**The electron affinity of films that contain aluminium and the search for a target value**

Which of 16 films that contain aluminium has an electron affinity of 3.468 eV, within 0.090 eV? To answer this, candidates are calculated one after another with HSE06 in VASP. The crystal structures had been relaxed with r2SCAN before these calculations.

For each candidate, the band gap was already available from earlier calculations:

```
candidate,crystal structure,film,band gap (eV)
Al4GaSb5(100),Imm2,6.5 Å,0.615
AlTlAsP(11-20),P3m1,12.3 Å,1.082
AlGa2Sb2As(11-20),P3m1,6.4 Å,0.747
YSc2AlInN5(010),Imm2,9.2 Å,2.062
AlP(11-20),NiAs type,7.2 Å,0.314
AlGaIn2P4(010),Cm,10.0 Å,1.786
AlIn2Sb3(100),I-4m2,6.8 Å,0.669
AlGa2SbAs2(11-20),P3m1,4.1 Å,2.205
Al3Ga2As5(11-20),R3m,6.0 Å,0.940
AlSb(110),zinc blende,8.7 Å,1.405
Al5GaN6(10-10),P31m,14.1 Å,4.230
Al4Sb2AsP(010),Cm,8.3 Å,1.591
AlGa4Sb5(100),Imm2,4.3 Å,1.665
Al7As5P2(110),–,"14 Å, P at the surface",1.510
Al3BiSbAs(11-20),P3m1,4.3 Å,2.152
Sc3AlN4(11-20),R-3m,4.6 Å,0.933
```

The choice was guided by earlier results for films that contain aluminium, among which those with a larger band gap mostly have a smaller electron affinity.

Starting with Al7As5P2(110), the calculated electron affinity is 4.308 eV. The result is above the target, so we choose a crystal with a larger band gap, namely AlGa2SbAs2(11-20) (2.205 eV). It gives 3.457 eV. This is within the tolerance, and the search ended after two runs with this crystal.